The aim is to determine at which biaxial strain in the (001) plane the mean nearest-neighbour distance of Sb2S3 (C2/m) reaches 2.519 Å, within 0.001 Å. This is addressed with calculations at the PBE+D3(BJ) level in the unnamed plane-wave code. Calculations are available only at -3, -1.5, 0, +1.5 and +3 %.

A first calculation at 0 % yields 2.513 Å. The value obtained so far is too low. Since stretching a crystal usually moves its atoms apart, the next setting is +1.5 %, which gives 2.516 Å.

On a linear estimate from the last two points, the target would be met at about +3.0 %. A run at +3 %, the nearest setting available, gives 2.519 Å. This lies within the tolerance, and no further runs are required.